**Selecting from crystals of space group R3 that contain oxygen by shear modulus**

Calculations with PBEsol in VASP are used to find which of 12 crystals of space group R3 that contain oxygen has a shear modulus of 52 GPa to within 2 GPa, treating one candidate at a time.

The formation energy of each candidate is known from earlier calculations and is listed below.

<table>
<tr><th>candidate</th><th>formation energy (eV/atom)</th></tr>
<tr><td>NaSn2BiO6</td><td>−1.6392</td></tr>
<tr><td>Li7VO6</td><td>−2.0949</td></tr>
<tr><td>MgCdGe2O6</td><td>−1.8947</td></tr>
<tr><td>ScIn3O6</td><td>−2.1381</td></tr>
<tr><td>YAlGaInO6</td><td>−2.5747</td></tr>
<tr><td>ZnIn2SnO6</td><td>−1.6354</td></tr>
<tr><td>KNaSb2O6</td><td>−1.7133</td></tr>
<tr><td>AlFeBi2O6</td><td>−1.7185</td></tr>
<tr><td>LuScAlInO6</td><td>−2.9428</td></tr>
<tr><td>MgZnSn2O6</td><td>−1.9105</td></tr>
<tr><td>Sc3BiO6</td><td>−3.0163</td></tr>
<tr><td>LiHgAs3O6</td><td>−1.1605</td></tr>
</table>

Earlier results show a trend for crystals of space group R3 that contain oxygen: those with a higher formation energy mostly have a lower shear modulus. Candidates are chosen with this in mind.

The first crystal taken up is KNaSb2O6, and its shear modulus is found to be 32 GPa.

Since the value falls short of the target, the next candidate should have a lower formation energy. The calculation for Li7VO6, whose formation energy is −2.0949 eV/atom, gives 52 GPa.

This satisfies the tolerance, so the crystal is the one sought. The search required two runs in total.